I look among 9 crystals of two elements for one with a volume per atom of 24.03 Å³, to within 0.60 Å³. Each candidate is calculated in turn with PBE in the unnamed code. The mean atomic mass is already known for every candidate:

```
candidate  structure  mean atomic mass (u)
NbCu       rock salt                  78.2
Bi2Se3          Cmmm                 131.0
Ag2Pd         rutile                 107.4
Mg2Cl         I4/mmm                  28.0
Si2Ge          P-6m2                  42.9
Ru3Mo2          R-3m                  99.0
SiC7              P1                  14.0
ReP2          P6/mmm                  82.7
Si3N4          I-43d                  20.0
```

Among crystals of two elements, a higher mean atomic mass has mostly gone with a larger volume per atom in earlier results, so I let the mean atomic mass guide my choice.

1. First candidate: ReP2. Its volume per atom comes out as 15.17 Å³.
2. Too low. I switch to a higher mean atomic mass, choosing Bi2Se3 at 131.0 u: 31.43 Å³.
3. The linear estimate from the last two results is a mean atomic mass of roughly 109.0 u. The closest remaining candidate is Ag2Pd, at 107.4 u. Result: 24.07 Å³.

This is the crystal sought. Search finished after three runs.